At which biaxial strain in the (001) plane does the density of Al7Ni (I4/mmm) come to 3.333 g/cm³, within 0.007 g/cm³? This was answered with MEAM calculations in LAMMPS 22 Jul 2025. Runs were possible only at 0, +1.2, +2.4 and +3.6 %.

A first calculation at +3.6 % returned 3.281 g/cm³.

It is known that stretching a crystal usually lowers its density. Because the current value was too low, +2.4 % was chosen next. It gave 3.318 g/cm³.

The value approached the target without reaching it, so +1.2 % was tried next. It returned 3.355 g/cm³.

The target, 3.333 g/cm³, was bracketed by +1.2 % and +2.4 % but not reached within the tolerance by either. Of the two, +2.4 % was closer and gave 3.318 g/cm³. On a straight line between the results, the target fell at about +1.9 %.

The table below records every run from this study in the order it was carried out.

```
strain (%)  density (g/cm³)
3.6                   3.281
2.4                   3.318
1.2                   3.355
```